The target is a mean nearest-neighbour distance of 2.0919 Å, within 0.0200 Å, among 14 crystals that contain oxygen. We evaluate the candidates singly with PBEsol in GPAW 26.7.0. The following table lists the mean atomic mass, known beforehand for every candidate.

| candidate | structure | mean atomic mass (u) |
|---|---|---|
| ZrTiO4 | P4/nbm | 33.8 |
| In6IrSi2O8 | Fm-3m | 62.7 |
| Si3GeO8 | C2 | 23.7 |
| HfGeO4 | Cmmm | 52.5 |
| ZrSiO4 | R-3m | 30.6 |
| HfO2 | P4_2/mnm | 70.2 |
| SrPbSb4O12 | P-31m | 54.1 |
| K3SeO4F | I4/mcm | 31.0 |
| CO2 | P6_3/mmc | 14.7 |
| ZnCu2O4 | I4_1/a | 36.6 |
| HfWO5 | I4mm | 63.2 |
| HfTiO4 | Cmmm | 48.4 |
| ZrSiO4 | C2 | 30.6 |
| Ba2TiNbO6 | Fm-3m | 51.1 |

Earlier results for crystals that contain oxygen show that those with a higher mean atomic mass mostly have a larger mean nearest-neighbour distance. This guides the choice of candidates.

Our first calculation, on Si3GeO8, returns 1.6443 Å.

Too low. The next candidate, In6IrSi2O8, has a higher mean atomic mass (62.7 u) and yields 1.9737 Å.

The value falls short, so we move to HfO2, with a higher mean atomic mass of 70.2 u. It returns 2.0872 Å.

The search therefore ends with this crystal after three runs.